The band gap across crystals that contain germanium: a search for a set value

The task is to find which of 11 crystals that contain germanium has a band gap of 3.996 eV, within 0.100 eV. The band gap is calculated for one candidate at a time with r2SCAN in GPAW 26.7.0. Before these calculations, all structures were relaxed with PBE. The mean atomic mass of each candidate is already known and is listed below.

| candidate | structure | mean atomic mass (u) |
|---|---|---|
| GeSe2 | I-42d | 76.86 |
| Ge2N2O | Cmc2_1 | 37.85 |
| ZnGeN2 | Pna2_1 | 41.51 |
| Ti3TaSi3Ge | Pm | 60.18 |
| NiRuSiGe | P1 | 65.12 |
| Li8GePbO8 | Amm2 | 25.74 |
| Si3GeSn2 | Cm | 65.72 |
| Mg2GeO4 | P-3m1 | 26.46 |
| Mg2WGeO6 | R3 | 40.11 |
| Si6GeC | P3m1 | 31.64 |
| FeGe | P6/mmm | 64.24 |

The selection relies on a trend seen in earlier results for crystals that contain germanium: a higher mean atomic mass mostly accompanies a smaller band gap.

The first calculation, for FeGe, gives 0.000 eV.

The result is too low. The next candidate therefore has a lower mean atomic mass: Mg2GeO4, at 26.46 u, which gives 4.024 eV.

With this result the target of 3.996 eV is met within the tolerance, and the search among the crystals ends here.